## Tuning the volume per atom of Zn3Se2S (Cmc2_1) by biaxial strain in the (100) plane

The aim is to find the biaxial strain in the (100) plane at which Zn3Se2S (Cmc2_1) has a volume per atom of 20.926 Å³ to within 0.050 Å³. Each run is an r2SCAN calculation in VASP. Only -4.5, -3, -1.5 and 0 % can be used as settings for the runs.

The search begins at 0 %, with a result of 21.631 Å³. The search moves to -1.5 %, because the value is too high and stretching a crystal usually gives it more volume. The result there is 21.255 Å³. A straight line through the last two results puts the target near -2.8 %. We run the nearest available setting, -3 %, and get 20.918 Å³. This meets the target within the tolerance, which ends the search.

Table of all runs in chronological order:

| strain (%) | volume per atom (Å³) |
|---|---|
| 0 | 21.631 |
| -1.5 | 21.255 |
| -3 | 20.918 |